To find a crystal with a band gap of 0.43 eV within 0.10 eV among 14 crystals that contain gallium, candidates are calculated one after another with WC in GPAW. Geometries come from a separate, earlier relaxation with PBEsol. The mean atomic mass of each candidate is already known and listed below.

| candidate | structure | mean atomic mass (u) |
|---|---|---|
| Al4GaSb5 | Cm | 78.6 |
| Ga2AsP | P3m1 | 61.3 |
| AlGaBi2 | P3m1 | 128.7 |
| AlGaTe3 | Cm | 95.9 |
| GaAs | zinc blende | 72.3 |
| AlGa2N3 | I-4m2 | 34.7 |
| Ga2InSb2As | I-4m2 | 95.5 |
| GaInAs2 | I-42d | 83.6 |
| Ga3InN4 | Pm-3m | 47.5 |
| ScAlGa2O6 | R-3 | 30.7 |
| AlGa3As2P2 | P3m1 | 56.0 |
| Al3GaB2As6 | P31m | 51.8 |
| ScGaN2 | P-3m1 | 35.7 |
| AlGaInP3 | Imm2 | 50.7 |

Within crystals that contain gallium, those with a higher mean atomic mass have mostly shown a smaller band gap in earlier results, and the selection follows this rule.

Calculation starts with Ga3InN4, whose band gap comes out at 0.00 eV. This is too low, so a crystal with a lower mean atomic mass is next: ScGaN2, with 35.7 u. It gives 0.47 eV. The search therefore ends here, with this crystal as the one sought.